Screening crystals of space group I-42d for a target band gap

Aim: a crystal among 9 crystals of space group I-42d with a band gap of 2.18 eV, within 0.06 eV. Method: r2SCAN in VASP 6.6.1, one candidate at a time. The crystal structures were relaxed beforehand with PBEsol. The table lists the known mean atomic mass of each candidate.

| candidate | mean atomic mass (u) |
|---|---|
| SnTe2 | 125 |
| AlAgS2 | 50 |
| MgZnO2 | 30 |
| MgCdTe2 | 98 |
| GaAlN2 | 31 |
| MgSiN2 | 20 |
| SiSe2 | 62 |
| HfSi2N4 | 42 |
| GeS2 | 46 |

Guide for the search: among crystals of space group I-42d, earlier results show that a higher mean atomic mass mostly comes with a smaller band gap.

I start with GaAlN2. Its band gap comes out as 3.43 eV.

With the result above the target, I go to a higher mean atomic mass and calculate SiSe2 (62 u). It gives 2.69 eV.

The value is above the target. I move to MgCdTe2, whose mean atomic mass is higher (98 u), and obtain 2.18 eV.

This crystal is the one I was looking for, so the search ends here.